At what share of Ca replaced by Zn does CaTe (NiAs type) have a lattice parameter c of 6.807 Å, within 0.050 Å? r2SCAN runs in the unnamed code are used to find out. At 0, 33.3, 50, 83.3 and 100 % a run is possible, and at no other setting.

At 0 %, the first result is 7.637 Å. Already at an end of the range, the first run gave a value that is too high. That leaves settings on one side only. Next is 33.3 %, which gives 7.304 Å. The last two results, joined by a straight line, point to about 83 %. At 83.3 %, the closest setting, the value is 6.828 Å. This lies within the tolerance. Done in three runs.

Below, each run from the text above appears in sequence.

| share replaced (%) | c (Å) |
|---|---|
| 0 | 7.637 |
| 33.3 | 7.304 |
| 83.3 | 6.828 |